Our search covers 10 crystals of space group R-3m. The target is a density of 6.73 g/cm³ with a tolerance of 0.30 g/cm³. Each step is one calculation with PBEsol in the unnamed code. The mean atomic mass of every candidate is known beforehand and is shown below.

```
candidate  mean atomic mass (u)
Zr2C                      64.82
CrAgO2                    47.97
Hf3C2                    111.90
VWC2                      64.70
Ga2O3                     37.49
Mg3Cd5O8                  47.68
K                         39.10
NiGe                      65.66
ZrS                       61.64
NaYS2                     44.00
```

We can make use of earlier results for crystals of space group R-3m. In those, the mean atomic mass and the density mostly rise together, so a higher mean atomic mass points to a higher density.

We start the search with NiGe and obtain 8.53 g/cm³.

The value is above the target. We therefore choose CrAgO2, which has a lower mean atomic mass of 47.97 u, and obtain 6.80 g/cm³.

The result lies within the tolerance, so we have found the crystal we wanted after two runs.